# Screening crystals that contain titanium for a target shear modulus

Which of 10 crystals that contain titanium has a shear modulus of 37 GPa, within 3 GPa? The shear modulus is calculated for one candidate at a time, with PET-OMat-S in UPET. Earlier calculations report the formation energy for all candidates. The values are collected in the following table.

| candidate | structure | formation energy (eV/atom) |
|---|---|---|
| TiVSi2 | Cmmm | -0.398 |
| TiNbAl2Ni4 | R-3m | -0.532 |
| TiAlIrRu | P4mm | -0.895 |
| Ti8Mn4Be3Os | Pm-3m | -0.296 |
| HfTiNbRuN4 | P2/m | -0.972 |
| Ti3Al3RhRu5 | P4mm | -0.774 |
| ZrHf2Ti2N5 | R3m | -1.772 |
| HfTiCo4Si4 | Cmmm | -0.683 |
| Ti3Co4Cu | R-3m | -0.338 |
| TiCo2Mo | Heusler | -0.083 |

We choose candidates using a trend in earlier results for crystals that contain titanium. In these, the shear modulus is mostly lower when the formation energy is higher. The first candidate is ZrHf2Ti2N5. Its shear modulus comes out at 145 GPa. Too high. A crystal with a higher formation energy is next. Ti8Mn4Be3Os has -0.296 eV/atom and gives 65 GPa. Since the value is too high, we move to a higher formation energy. The candidate is TiCo2Mo (-0.083 eV/atom), which gives 39 GPa. With 39 GPa, TiCo2Mo meets the target. In total, three runs were made.